## Search among crystals that contain aluminium for a target effective electron mass

Using AM05 in SIESTA, we searched among 10 crystals that contain aluminium for one whose effective electron mass is 0.28 mₑ, allowing a deviation of 0.01 mₑ, and calculated the candidates one by one. The table below lists the band gap of the candidates, taken from calculations carried out earlier.

| candidate | band gap (eV) |
|---|---|
| AlCd2AgTe4 (I-42m) | 0.98 |
| YAlN2 (P3m1) | 1.95 |
| Al6GaAs6N (Cm) | 0.61 |
| Sc2AlGa3N6 (Cm) | 2.44 |
| Ba2TaAlO6 (Fm-3m) | 3.56 |
| Al2GaInSb4 (P-4m2) | 0.50 |
| AlN (wurtzite) | 4.24 |
| NaAl2AgTe4 (I-4) | 1.58 |
| Al5InSb6 (P31m) | 0.91 |
| Al2GaInO6 (Cm) | 2.36 |

Since earlier work on crystals that contain aluminium found that a larger band gap usually accompanies a larger effective electron mass, the candidates were chosen with this in mind. A first calculation, for NaAl2AgTe4, yielded an effective electron mass of 0.16 mₑ. The result was too low. We therefore chose a candidate with a larger band gap, Al2GaInO6 with 2.36 eV, and obtained 0.28 mₑ. This is the crystal that was sought, so the search ended here after two runs.